**Locating a crystal with a given density of states near the Fermi level among crystals of space group R3m**

Which of 11 crystals of space group R3m has a density of states near the Fermi level of 0.10 states/eV per atom, to within 0.02 states/eV per atom? The density of states near the Fermi level is calculated for one candidate at a time, with r2SCAN in the unnamed plane-wave code. Earlier calculations give the volume per atom of each candidate, as listed in the table below.

```
candidate,volume per atom (Å³)
NiCu3Ag2Sn2,15.521
HfTa2Nb2Si5,17.349
Ga3In2Sb5,31.385
Ti2SiN,12.238
NiS,13.602
Zr2HfTi2N5,10.969
In5As2PN2,22.356
Ga5As2PN2,17.447
Ti2GaN,12.909
VWCO,10.281
Ge3Sn,25.858
```

In earlier results for crystals of space group R3m, crystals with a larger volume per atom have usually had a lower density of states near the Fermi level. The search makes use of this trend.

Our first candidate, Ge3Sn, gives 0.04 states/eV per atom. Since the value is too low, we try In5As2PN2, whose volume per atom is smaller at 22.356 Å³. The result is 0.10 states/eV per atom. The target of 0.10 states/eV per atom is met within the tolerance, so this is the crystal we wanted.